The aim is to find the pressure that gives GaRu (CsCl type) a change in volume per atom of -2.15 %, to within 0.10 %. We run calculations with PBEsol in the unnamed plane-wave code to find it. The runs are limited to 1.5, 3, 4.5 and 6 GPa.

The first result, at 1.5 GPa, is -0.65 %. The search started at one end of the range, and the result was too high. That leaves only the settings on one side. I chose 4.5 GPa for the next run. The result was -1.89 %. The last change was in the right direction. It was not enough, so we go on to 6 GPa. This gives -2.47 %. Between 4.5 GPa and 6 GPa there is no other setting. The target of -2.15 % lies between their results, but neither is within the tolerance. The closest is 4.5 GPa, with -1.89 %. A linear estimate gives about 5.2 GPa.